# Finding the shear strain between [001] and [110] at which ZnTe (zinc blende) reaches a target mean nearest-neighbour distance

At which shear strain between [001] and [110] the mean nearest-neighbour distance of ZnTe (zinc blende) comes to 2.6150 Å, within 0.0008 Å, is settled here by calculations with PBEsol in the unnamed plane-wave code. Only the settings 0, +1.5, +3 and +4.5 % were available for the runs.

Starting at 0 %, the calculation gives 2.6267 Å. A value that is too high at an end of the range leaves just one direction to go. So the search moves to +3 %. This run gives 2.6153 Å. This is within the tolerance, so the search ends here.